Calculations with LDA in GPAW 26.7.0 are used to find which of 13 crystals of space group I-4 has a minimum direct gap of 3.68 eV. Candidates are taken one by one, and a deviation of up to 0.10 eV is accepted. The crystal structures were relaxed beforehand with PBE.

For each candidate, the mean atomic mass is already available:

```json
[
  {"candidate": "AlGaCu2Te4", "mean atomic mass (u)": 92},
  {"candidate": "AlIn4P5", "mean atomic mass (u)": 64},
  {"candidate": "InAgW2O8", "mean atomic mass (u)": 60},
  {"candidate": "Si5GeN8", "mean atomic mass (u)": 23},
  {"candidate": "InAgMo2O8", "mean atomic mass (u)": 45},
  {"candidate": "LiPbBO4", "mean atomic mass (u)": 41},
  {"candidate": "SiCO4", "mean atomic mass (u)": 17},
  {"candidate": "InPS4", "mean atomic mass (u)": 46},
  {"candidate": "LuTaSi2O8", "mean atomic mass (u)": 45},
  {"candidate": "SnSiO4", "mean atomic mass (u)": 35},
  {"candidate": "LiLaZrHfO6", "mean atomic mass (u)": 51},
  {"candidate": "Ga2CdTe4", "mean atomic mass (u)": 109},
  {"candidate": "GaInHgTe4", "mean atomic mass (u)": 128}
]
```

For crystals of space group I-4, earlier results show that the minimum direct gap is mostly smaller where the mean atomic mass is higher. This helps in choosing which candidate to try.

1. The search starts with InAgW2O8, which gives 0.73 eV.
2. The result is below the target. A crystal with a lower mean atomic mass is next, SiCO4 at 17 u, and it gives 7.00 eV.
3. By a linear estimate from the last two results, the target lies near a mean atomic mass of 40 u. The closest candidate left is LiPbBO4 (41 u). It gives 1.59 eV.
4. The last two results, on a straight line, point to a mean atomic mass of about 32 u. Among those left, SnSiO4 is closest with 35 u. Its result is 3.24 eV.
5. That is too low, so the next candidate has a lower mean atomic mass: Si5GeN8, with 23 u. It gives 3.61 eV.

This crystal meets the target, which ends the search after five runs.